Our question: which of 15 single layers has an electron affinity of 3.863 eV, within 0.070 eV? We calculate the electron affinity for one candidate at a time, with rev-vdW-DF2 in VASP 6.6.1. Keep in mind where the structures come from. They were relaxed earlier with PBEsol. The table below lists the band gap for each candidate. These values come from earlier calculations.

<table>
<tr><th>candidate</th><th>band gap (eV)</th></tr>
<tr><td>Hf2SnS6</td><td>1.06</td></tr>
<tr><td>GeSb2Te2Se2</td><td>0.23</td></tr>
<tr><td>Bi2Sb2Te5S</td><td>0.64</td></tr>
<tr><td>CrPS4</td><td>0.63</td></tr>
<tr><td>ZnTe</td><td>0.82</td></tr>
<tr><td>CrBrO</td><td>0.51</td></tr>
<tr><td>ScInSb4Se8Br2</td><td>1.12</td></tr>
<tr><td>ZrHf2S6</td><td>1.12</td></tr>
<tr><td>Zr2TiS6</td><td>0.56</td></tr>
<tr><td>CrSBr</td><td>0.46</td></tr>
<tr><td>WMoTe4</td><td>1.19</td></tr>
<tr><td>GeP</td><td>1.65</td></tr>
<tr><td>NbReWMoS8</td><td>1.19</td></tr>
<tr><td>WMoSe4</td><td>1.55</td></tr>
<tr><td>ScSb2Se4Br</td><td>0.84</td></tr>
</table>

Here a rule from single layers helps. As the band gap goes up, the electron affinity mostly goes down in these crystals. We choose accordingly.

The first candidate is CrSBr. Its electron affinity comes out at 5.437 eV. Since the value exceeds the target, the next candidate should have a larger band gap. This is WMoSe4, at 1.55 eV, which yields 3.882 eV. We have found the crystal we were looking for. The search is over.